The question is at which biaxial strain in the (100) plane the effective hole mass of Y2Bi2Te3Se3 (Cm) reaches 0.527 mₑ, to within 0.008 mₑ. We answer it by calculation with r2SCAN+D3(BJ) in VASP. The calculations are limited to a fixed set of settings, namely -4.5, -3, -1.5 and 0 %, and no values in between are available.

At 0 %, the starting point, the result is 0.650 mₑ. With the first run at one end of the range and its value too high, there is only one direction left to search. -1.5 % comes next and yields 0.592 mₑ. Treating the last two runs as lying on a straight line, the target falls at about -3.2 %. At -3 %, the nearest available setting, we find 0.544 mₑ. The step helped but fell short, so we push on to -4.5 %, which yields 0.506 mₑ. Between the neighbouring settings -4.5 % and -3 % the result passes the target of 0.527 mₑ, yet neither run falls within the tolerance. The best we have is -3 %, which gives 0.544 mₑ. If we interpolate linearly, the target corresponds to about -3.7 %.